The question was at which share of Mg replaced by Zn the density of MgCN2 (R-3m) reaches 3.7 g/cm³, to within 0.1 g/cm³. I've tried to answer it with PBEsol calculations in VASP. Bear in mind that the only settings available for runs are 0, 25, 50, 75 and 100 %.

I started at 50 %, which gave 3.3 g/cm³.

This falls short of the target. With only one point it is unclear in which direction to move, so the next run was at 75 %, which gave 3.7 g/cm³. That falls within the tolerance, so no further runs were needed.